# Screening crystals that contain tantalum for a target formation energy

The question here is which of 14 crystals that contain tantalum has a formation energy of −1.09 eV/atom, to within 0.10 eV/atom. I calculated the formation energy of the candidates one after another with r2SCAN, using VASP.

The following table gives the previously calculated mean nearest-neighbour distance for each candidate.

| candidate | structure | mean nearest-neighbour distance (Å) |
|---|---|---|
| TaNb3As2P2 | Cm | 2.5571 |
| Na2TaNbS6 | R3 | 2.3886 |
| TaNb2N3 | R32 | 2.2253 |
| ZrTaW2Si8 | C222 | 2.5196 |
| TaGaO4 | C2/m | 1.8925 |
| TaMoAs4 | P2/m | 2.5772 |
| Ta2W4Mo | R-3m | 2.7337 |
| TaSiGe | Fdd2 | 2.5601 |
| Ta5NbSb2 | P-4m2 | 2.7132 |
| Ta3Ge | Pm-3n | 2.6514 |
| TaNb3O8 | Pmmm | 2.0078 |
| Ta2NbCN2 | Amm2 | 2.0992 |
| Ta3VB4 | Cm | 2.1052 |
| TiTaNb2Co8 | R3m | 2.4528 |

I chose candidates using a trend seen in earlier results for crystals that contain tantalum: those with a larger mean nearest-neighbour distance mostly also have a higher formation energy.

The first candidate was TaMoAs4, for which I obtained a formation energy of −0.39 eV/atom. The result lies above the target, which calls for a smaller mean nearest-neighbour distance. I took Na2TaNbS6, at 2.3886 Å, and its calculation gave −1.11 eV/atom. This matches the target of −1.09 eV/atom within the tolerance, so the search ended here after two runs.